# Determination of the share of Al replaced by Sc at which Al3GaIn2N6 (P31m) attains a prescribed mean nearest-neighbour distance

This problem asks for the share of Al replaced by Sc that brings the mean nearest-neighbour distance of Al3GaIn2N6 (P31m) to 2.04 Å, within 0.01 Å. Each run is a PET-OMAD-S calculation in UPET. The settings for which runs can be made are limited to 0, 33.3, 66.7 and 100 %. Values between or beyond these cannot be calculated.

The first run, at 66.7 %, gives 1.99 Å. The value is too low, but the direction in which to move is not yet known. A second run is therefore made at 33.3 %, giving 1.96 Å.

Since the last step went the wrong way, 100 %, on the opposite side, is tried next. The result is 2.04 Å. The target is thus met within the tolerance, and the search concludes after three runs.